The question addressed is which of 8 crystals of space group P4/mmm that contain bismuth has a transverse speed of sound of 1.54 km/s, within 0.03 km/s. The transverse speed of sound is calculated one candidate at a time with PET-OMAD-S in UPET 0.3.1. Each candidate is listed below with its mean atomic mass, which was known beforehand.

```
candidate  mean atomic mass (u)
LuBi2ClO4                    87
BiSe3                       111
GaPt6Bi                     181
Ba2CaBiN                    108
LuBi2BrO4                    92
Sc2BiSb                     105
InBi                        162
LuBi2IO4                     98
```

For crystals of space group P4/mmm that contain bismuth, it is known from earlier results that a higher mean atomic mass mostly goes with a lower transverse speed of sound. Candidates are chosen with this in mind.

1. A first calculation was made for InBi, giving 0.94 km/s.
2. Since the result was too low, BiSe3 was chosen next for its lower mean atomic mass of 111 u. A value of 1.56 km/s was obtained.

This crystal is therefore taken to be the one sought, and the search is concluded after two runs.